This entry determines, by calculations with PET-OMAD-S in UPET, the biaxial strain in the (0001) plane that brings the in-plane stress of AlInAs2 (R3m) to 2.888 GPa within 0.300 GPa. The available runs are limited to the settings -2.4, -1.2, +1.2 and +2.4 %.

Starting at -2.4 %, one obtains -3.192 GPa.

The value so far is too low. Since more stretching needs more tensile stress, the next setting is -1.2 %, which gives -1.555 GPa.

Linear estimation from the last two runs suggests +2.1 %. Taking the nearest available setting, +2.4 %, one obtains 2.762 GPa.

That result lies within the tolerance, and the search is complete.